Finding the biaxial strain in the (001) plane that gives VWO5 (Pmn2_1) the required maximum atomic spin moment

We want the biaxial strain in the (001) plane at which VWO5 (Pmn2_1) has a maximum atomic spin moment of 0.915 μB, to within 0.004 μB. The runs below use r2SCAN in VASP. Keep in mind that the calculations are available at -2.4, -1.2, 0, +1.2 and +2.4 % and at no other settings.

At −2.4 %, the result is 0.867 μB.
Starting from an extreme setting, the first result was too low. Settings on that side are exhausted by definition, so we move inward to −1.2 %. The result there is 0.913 μB.
That result is close enough to the target, and the search ends.